**Crystals of space group C2/m: search by minimum optical phonon frequency**

Problem: which of 10 crystals of space group C2/m has a minimum optical phonon frequency of 113.9 cm⁻¹ within 3.0 cm⁻¹? The minimum optical phonon frequency is calculated one candidate at a time with PBE in GPAW 26.7.0. For each candidate, the volume per atom is available from earlier calculations. The values are these:

| candidate | volume per atom (Å³) |
|---|---|
| LiAg3Br4 | 24.21 |
| NaNiO2 | 10.24 |
| KYC4 | 18.30 |
| MgGeO3 | 10.91 |
| SiGe2 | 22.68 |
| Na3Ag2Cl5 | 22.56 |
| Ca4CSI2 | 27.04 |
| Cs2BrCl | 47.17 |
| AlInCu2O4 | 12.26 |
| Ca4TeCI2 | 30.08 |

Among crystals of space group C2/m, a larger volume per atom has in earlier results mostly gone with a lower minimum optical phonon frequency. The choice of candidates follows this rule.

Calculation begins with Ca4TeCI2, which gives 50.7 cm⁻¹. The result falls short of the target. The next candidate has a smaller volume per atom: AlInCu2O4 (12.26 Å³), giving 99.5 cm⁻¹. Too low. Next: NaNiO2, with a smaller volume per atom (10.24 Å³). Result: 178.7 cm⁻¹. The result exceeds the target. The next candidate has a larger volume per atom: MgGeO3 (10.91 Å³), giving 115.2 cm⁻¹. The tolerance is met, and this crystal is the one looked for. The search took four runs.